The mean nearest-neighbour distance of crystals that contain oxygen: selection of a crystal with the wanted value

Which of 8 crystals that contain oxygen has a mean nearest-neighbour distance of 1.9078 Å, within 0.0100 Å? Candidates are calculated one after another with MACE-MPA-0+D3(BJ) in MACE 0.3.16. Known values of the mean atomic mass for all candidates are as follows.

| candidate | structure | mean atomic mass (u) |
|---|---|---|
| HfTi2GeO8 | Pmm2 | 39.57 |
| Ba2Sr2ZrHf3O12 | P-1 | 63.43 |
| TiCd2SnO6 | R3 | 48.74 |
| AlGa3O6 | R3 | 33.21 |
| Zn4SiSnO8 | F-43m | 38.31 |
| Bi4TeSe4O | Cm | 129.54 |
| Nb2O5 | I4/mmm | 37.97 |
| LuAlO3 | R32 | 49.99 |

Earlier results for crystals that contain oxygen show that those with a higher mean atomic mass mostly have a larger mean nearest-neighbour distance. This is used to guide the choice of candidates.

1. Ba2Sr2ZrHf3O12 is calculated first, giving 2.2094 Å.
2. Too high. A lower mean atomic mass is chosen next, that of Nb2O5 (37.97 u), which yields 1.9234 Å.
3. This is too high, so a crystal with a lower mean atomic mass is taken next: AlGa3O6, with 33.21 u. It gives 1.9109 Å.

This crystal is therefore the one that was sought, and the search ends.